**Finding a crystal with a given electron affinity among films with (110) faces that contain tellurium**

Let us find, among 14 films with (110) faces that contain tellurium, one whose electron affinity is 3.479 eV within 0.040 eV. We calculate the candidates one by one with r2SCAN in VASP 6.6.1.

For each candidate, the mean nearest-neighbour distance is known from earlier calculations and is shown in the table.

| candidate | crystal structure | film | mean nearest-neighbour distance (Å) |
|---|---|---|---|
| SnTe(110) | rock salt | 4.5 Å | 2.956 |
| MgTe2(110) | Pa-3 | 5.0 Å | 2.786 |
| Cd2TeSe(110) | Pmn2_1 | 8.0 Å | 2.609 |
| Cs2Te3(110) | Cmc2_1 | 6.9 Å | 3.179 |
| Mg3Te2S(110) | – | 12 Å, S at the surface | 2.663 |
| Pb2TeSe(110) | P4mm | 9.5 Å | 2.943 |
| HgCdTe2(110) | Pmc2_1 | 11.9 Å | 2.792 |
| SnPbTe2(110) | P4/mmm | 12.7 Å | 2.996 |
| Cd3TeSe2(110) | Cmc2_1 | 8.7 Å | 2.631 |
| Pb3TeSe2(110) | P2/m | 3.8 Å | 2.829 |
| PbTe(110) | rock salt | 11.4 Å | 3.151 |
| AgInTe2(110) | I-42d | 6.8 Å | 2.750 |
| MgTe(110) | rock salt | 12.5 Å | 2.827 |
| MgPb2Te2Se(110) | I4mm | 6.3 Å | 2.829 |

For films with (110) faces that contain tellurium, earlier results show the mean nearest-neighbour distance and the electron affinity mostly moving in opposite directions, so a larger mean nearest-neighbour distance suggests a smaller electron affinity. That guides our choice.

As a first try we take AgInTe2(110). The calculated electron affinity is 4.190 eV. Since the result exceeds the target, the next candidate has a larger mean nearest-neighbour distance. This is SnPbTe2(110) (2.996 Å), which gives 3.479 eV. So this crystal is the one we were looking for.